### Which pressure gives the wanted volume per atom for InAs (wurtzite)

The task is to find the pressure at which the volume per atom of InAs (wurtzite) reaches 27.15 Å³, within 0.07 Å³. Calculations with GFN1-xTB in tblite 0.8.0 answer it. The search is limited to 0, 1, 2 and 3 GPa. Runs cannot be made at any other setting.

At 1 GPa, the first calculation gives 27.60 Å³. The value so far is too high. It is known that pressure lowers the volume per atom. The next setting is therefore 3 GPa. It gives 26.74 Å³. The last two runs define a straight line. It meets the target near 2.0 GPa. The run is made at 2 GPa, the nearest setting, and gives 27.15 Å³. The result meets the target of 27.15 Å³ within the tolerance. The search stops after three runs.

Below is the full list of runs. The rows follow the order of the calculations.

```
pressure (GPa)  volume per atom (Å³)
1                              27.60
3                              26.74
2                              27.15
```